### Selecting crystals of space group Cmcm by their longitudinal speed of sound

We sought the crystal among 12 crystals of space group Cmcm whose longitudinal speed of sound is 6.959 km/s, within 0.200 km/s. The longitudinal speed of sound was calculated for one candidate at a time with PET-MAD-S 1.6 in UPET 0.3.1.

Previous calculations give the mean nearest-neighbour distance of all candidates. They are summarised in the table that follows.

| candidate | mean nearest-neighbour distance (Å) |
|---|---|
| YAg | 3.03 |
| NaGaF4 | 1.95 |
| CsSrCl3 | 3.01 |
| TlCdI3 | 3.10 |
| Cd2SnF6 | 2.37 |
| NbCu | 2.60 |
| TaSbO5 | 1.89 |
| Si | 2.35 |
| Ca2AuC | 2.66 |
| Cs2LiBi | 3.36 |
| K4SbP2 | 3.02 |
| NaBCl4 | 2.04 |

The search is guided by a trend seen in earlier results for crystals of space group Cmcm. In these, a larger mean nearest-neighbour distance is mostly accompanied by a lower longitudinal speed of sound.

Ca2AuC was calculated first and gave a longitudinal speed of sound of 3.828 km/s. Since the value was below the target, we chose a crystal with a smaller mean nearest-neighbour distance. The choice was TaSbO5, at 1.89 Å, which gave 6.897 km/s. It is therefore the crystal that was looked for. The search required two runs.